### RuCl2O (single layer): the biaxial strain in its plane for a given maximum zone-centre phonon frequency without LO shift

The task is to find the biaxial strain in its plane at which RuCl2O (single layer) has a maximum zone-centre phonon frequency without LO shift of 684 cm⁻¹, within 10 cm⁻¹. The calculations use PBE in Quantum ESPRESSO. Runs are possible only at -1, 0, +1 and +2 %.

The first run is at 0 % and gives 780 cm⁻¹.

The result lies above the target. The direction is not yet known from a single run. A second run at +1 % gives 719 cm⁻¹.

The linear estimate from the last two runs is about +1.6 %. The next run uses the nearest available setting, +2 %, and gives 658 cm⁻¹.

No setting meets the target. The target 684 cm⁻¹ falls between the results for +1 % and +2 %, which are neighbours. Both miss the tolerance. The nearer one is +2 %, at 658 cm⁻¹. Linear interpolation gives about +1.6 %.